This record covers a search among 8 crystals that contain gallium for a band gap of 0.82 eV within 0.05 eV. The band gap of each candidate was calculated individually, using PBEsol in ABINIT.

The table below gives the known mean atomic mass for every candidate.

```
candidate	mean atomic mass (u)
Ga3SbN4 (P3m1)	48.37
Al2Ga2SbN3 (Pm)	44.65
Li3AlGa2O6 (Cm)	23.60
GaN (R-3m)	41.87
Al5GaSb6 (Pm)	77.93
Ga2AsN (R3m)	57.09
RbGaH8N4 (P4/n)	15.66
Al2Ga2SbAs3 (P3m1)	67.49
```

Among crystals that contain gallium, earlier data showed mean atomic mass and band gap mostly moving in opposite directions: a higher mean atomic mass usually meant a smaller band gap. Candidates were picked accordingly.

The search started with Ga3SbN4, which gave 0.00 eV. With the result too low, the search moved to a lower mean atomic mass: Li3AlGa2O6 (23.60 u), which gave 1.20 eV. Since the value exceeded the target, GaN was chosen for its higher mean atomic mass of 41.87 u. The result was 0.78 eV. This crystal satisfied the criterion, and the search was closed.